### Which of the crystals that contain lithium has the wanted band gap

The task is to find which of 11 crystals that contain lithium has a band gap of 0.659 eV, to within 0.080 eV. We work through the candidates one by one. The calculations use AM05 in VASP 6.6.1.

Earlier calculations give the mean nearest-neighbour distance for each candidate. They are listed in the table below.

| candidate | structure | mean nearest-neighbour distance (Å) |
|---|---|---|
| Na2LiCuS2 | P-6m2 | 2.5226 |
| LiMgSb | half-Heusler | 2.7366 |
| LiPd2Ge | Heusler | 2.5936 |
| LiZr2BiO6 | P4/mmm | 2.2043 |
| LiTaO3 | cubic perovskite | 2.1290 |
| LiMg | CsCl type | 2.9651 |
| Li2VBiO6 | R3 | 1.9238 |
| Li4GaIn2As | R-3m | 2.7324 |
| LiBiO3 | R-3c | 1.9631 |
| NaLi2AgSe2 | P-4m2 | 2.7168 |
| Li6WSiTe8 | P-42m | 2.6174 |

Among crystals that contain lithium, a larger mean nearest-neighbour distance mostly goes with a smaller band gap. This is known from earlier results. It guided my choice. First we calculate LiMgSb. It gives 0.000 eV. Since the result is too low, we look for a smaller mean nearest-neighbour distance. LiPd2Ge has 2.5936 Å. Its result is 0.000 eV. That value is too low. We move to a smaller mean nearest-neighbour distance and take LiZr2BiO6, whose mean nearest-neighbour distance is 2.2043 Å. The result is 1.889 eV. We draw a straight line through the last two results. It meets the target at a mean nearest-neighbour distance of about 2.4578 Å. The nearest remaining crystal is Na2LiCuS2 (2.5226 Å). Its result is 0.618 eV. That matches the target of 0.659 eV within the tolerance. The search ends with this crystal.